The band gap of BP (zinc blende) depends on the strain along [110] under uniaxial stress. Which strain along [110] under uniaxial stress gives 1.131 eV, within 0.020 eV? PBEsol calculations in FLEUR are used to find out. Geometries were not relaxed here. They were taken from a relaxation with PBE. Runs are available only at -3, -2, -1 and 0 %.

Run 1 at -2 % gives 0.916 eV. Too low. A second run at -1 % shows which way to go. It gives 1.032 eV.

A straight line through the two latest runs meets the target at about -0.1 %. At 0 %, the nearest setting, the run gives 1.141 eV. That is close enough to 1.131 eV. Search done after three runs.